Goal: find, among 13 crystals that contain osmium, a crystal with an elastic constant C12 of 134.48 GPa, within 6.00 GPa. We run PBEsol in the unnamed code on one candidate at a time.

For each candidate, the formation energy is already known from earlier calculations, as shown in the table.

```
candidate     structure  formation energy (eV/atom)
Ba2GaOsO6         Fm-3m                      −2.081
MnCoOsSi          F-43m                      −0.294
OsB2           P6_3/mmc                      −0.232
OsPb              P2_13                       1.102
Ca2GaOsO6         Fm-3m                      −2.019
Ba2AlOsO6         Fm-3m                      −2.372
Ba2AlOsS6         Fm-3m                      −1.043
Ba2InOsO6         Fm-3m                      −2.022
ThOs2       cubic Laves                      −0.212
Al2RhOs         Heusler                      −0.739
Ba2AlOsSe6        Fm-3m                      −0.804
LiOsO3             R-3c                      −1.411
ThOs2Ge2         I4/mmm                      −0.452
```

So to pick the next candidate, we lean on what earlier results show for crystals that contain osmium: those with a higher formation energy mostly have a higher elastic constant C12.

First up is Ba2AlOsSe6: 47.69 GPa. Too low. Next is OsPb, whose formation energy is higher at 1.102 eV/atom, and it gives 133.57 GPa. That's on target: OsPb gives 133.57 GPa, and it took two runs in total.